### Finding a crystal with a chosen electron affinity among films that contain tellurium

This search goes through 10 films that contain tellurium to find one with an electron affinity of 4.071 eV within 0.020 eV. The calculations use optB86b-vdW in VASP 6.6.1, one crystal at a time. Structural relaxation had been done separately, with PBEsol, prior to the calculations reported here.

Earlier calculations provide the band gap for every candidate, as summarised below.

```
candidate         crystal structure                     film  band gap (eV)
CdPbTe2(11-20)                 R-3m                    8.8 Å           0.52
Hg2Pb3Te5(11-20)                  –  11 Å, Hg at the surface           0.24
GeSnTe2(010)                     Cm                    8.6 Å           0.45
GeTe(11-20)                     R3m                   22.9 Å           0.44
Pb5TeSe4(100)                  C2/m                    6.3 Å           0.50
HgCdTe2(11-20)                 P3m1                    4.6 Å           1.84
LiGaTe2(11-20)                  R3m                    8.7 Å           1.03
InCuTe2(110)                  I-42d                    8.7 Å           0.77
MnTe(11-20)                wurtzite                    4.4 Å           0.26
Ge2TeS(010)                      Cm                   11.9 Å           0.71
```

Earlier results for films that contain tellurium show that those with a larger band gap mostly have a smaller electron affinity. This guides the choice of the next candidate.

The search begins with Pb5TeSe4(100). Its calculated electron affinity is 4.226 eV. To bring the value down, we go to a larger band gap. The candidate InCuTe2(110), at 0.77 eV, gives 4.084 eV. This crystal is the one sought, and the search ends with two runs in total.